For Hg3S2Cl2 (I2_13) I look for the pressure that brings the lattice parameter a to 8.93 Å within 0.03 Å. The runs are PBE calculations done in the unnamed code. For this question I am restricted to runs at 0, 1, 2 and 4 GPa.

I start at 0 GPa and obtain 9.20 Å. Because pressure usually shortens the lattice parameters, a value that is too high tells me which side to search. I choose 1 GPa and obtain 9.08 Å.

A linear estimate from the last two runs puts the target near 2.3 GPa. I run at 2 GPa, the closest available setting, and get 8.99 Å. The last step went the right way but not far enough, so I go on to 4 GPa. It gives 8.82 Å. Since the settings 2 GPa and 4 GPa are adjacent and bracket 8.93 Å without either coming within the tolerance, no setting satisfies the target. I take 2 GPa, with 8.99 Å, as the closest result. Linear interpolation between the two suggests about 2.7 GPa.